# Selecting, from crystals that contain tellurium, a crystal of given density

This section searches 13 crystals that contain tellurium for one whose density equals 6.39 g/cm³, allowing a deviation of 0.10 g/cm³. Each candidate is calculated separately in VASP 6.6.1 with PBE. The following table lists the known mean atomic mass of each candidate.

```
candidate     structure  mean atomic mass (u)
Ge2Sn2TeSeS2       Pmm2                  81.7
InTlTe2          I4/mcm                 143.6
CdHg3Te3S          Pmm2                 141.1
BaZrTe3        P6_3/mmc                 122.3
RbCuTe           P4/nmm                  92.2
MgZn2Te2Se         P3m1                  81.5
Zn3Te2Se           P3m1                  88.4
CdHg6Te5Se2         R3m                 150.8
Cd2Hg2Te3Se          Cm                 136.0
Li2TiTeO6          Pmm2                  28.5
ZnSiTe3             R3c                  95.3
Mn2FeTe3            R32                  91.4
Cd2Sn2TeS3         Pmmm                  85.8
```

The choice of candidates draws on earlier results for crystals that contain tellurium, which indicate that a higher mean atomic mass mostly goes together with a higher density.

1. The search begins with BaZrTe3, for which the calculation gives 5.78 g/cm³.
2. Since the result falls short of the target, the next candidate is chosen with a higher mean atomic mass. This is InTlTe2, with a mean atomic mass of 143.6 u, and its calculation yields 6.87 g/cm³.
3. Drawing a straight line through the two most recent results, the target corresponds to a mean atomic mass of roughly 134.2 u. Among the candidates left, Cd2Hg2Te3Se, with 136.0 u, lies closest, and its calculation gives 6.46 g/cm³.

As this value is within the tolerance of the target, the search is concluded, and this crystal is the one sought.